**A search among crystals that contain scandium for a given elastic constant C12**

The study searches 17 crystals that contain scandium for one with an elastic constant C12 of 16 GPa, within 4 GPa. We compute the elastic constant C12 for one candidate after another, using PET-OMAD-S in UPET.

From earlier calculations, the mean nearest-neighbour distance of each candidate is known:

```
candidate              mean nearest-neighbour distance (Å)
Sc2Se3 (R-3c)                                         2.66
ScTi6Ta (P-6m2)                                       2.86
YScAl2As4 (R-3m)                                      2.67
ScGaN2 (R-3m)                                         2.16
ScRh3B (Pm-3m)                                        2.20
Sc2Cd2P2C (P-6m2)                                     2.38
ScAlAu2 (Heusler)                                     2.82
Y3Sc2InP6 (P3m1)                                      2.71
YSc3InN5 (R3m)                                        2.27
NaSc2AgTe4 (P4/mmm)                                   2.92
NaLiSc2Te4 (P4/mmm)                                   2.89
Sc8AlInN10 (R-3m)                                     2.21
Sc2AlInN4 (R-3m)                                      2.19
Sc3In2N5 (I4/mmm)                                     2.23
YSc2AlN4 (I4/mmm)                                     2.14
ScNiSb (half-Heusler)                                 2.61
ScPd2Sn (Heusler)                                     2.81
```

The choice follows a trend in earlier results for crystals that contain scandium: a larger mean nearest-neighbour distance usually comes with a lower elastic constant C12. For Sc8AlInN10, the first candidate, we obtain an elastic constant C12 of 99 GPa. Too high. The next candidate, NaLiSc2Te4, has a larger mean nearest-neighbour distance (2.89 Å) and yields 15 GPa. With this result the search finds its crystal and stops after two runs.